Finding a crystal with a target formation energy among crystals that contain gallium

Which of 8 crystals that contain gallium has a formation energy of 0.11 eV/atom, within 0.02 eV/atom? To answer this, we run PBEsol calculations in VASP, one candidate at a time. The following table shows the mean nearest-neighbour distance of the candidates, which earlier calculations provide.

| candidate | structure | mean nearest-neighbour distance (Å) |
|---|---|---|
| AlGa3InAs5 | Imm2 | 2.48 |
| Nb3Ga | Pm-3n | 2.63 |
| GaIn2Sb3 | Cc | 2.71 |
| TaNbGa2O8 | P2 | 1.93 |
| GaCd2AgS4 | I-42m | 2.37 |
| YGa7N8 | Cmmm | 2.08 |
| TiGaCo2 | P4/mmm | 2.50 |
| Ga2InCu | P4/mmm | 2.87 |

To choose the next candidate, I rely on earlier results for crystals that contain gallium: those with a larger mean nearest-neighbour distance mostly have a higher formation energy.

Our first calculation treats GaCd2AgS4 and gives a formation energy of -0.57 eV/atom. With the result below the target, we turn to a larger mean nearest-neighbour distance. The candidate Nb3Ga has a mean nearest-neighbour distance of 2.63 Å and gives -0.21 eV/atom. A straight line through the last two results places the target at a mean nearest-neighbour distance of about 2.86 Å. Of the remaining candidates, Ga2InCu comes closest (2.87 Å), and it gives 0.12 eV/atom. This matches 0.11 eV/atom within the tolerance, so the search ends here after three runs.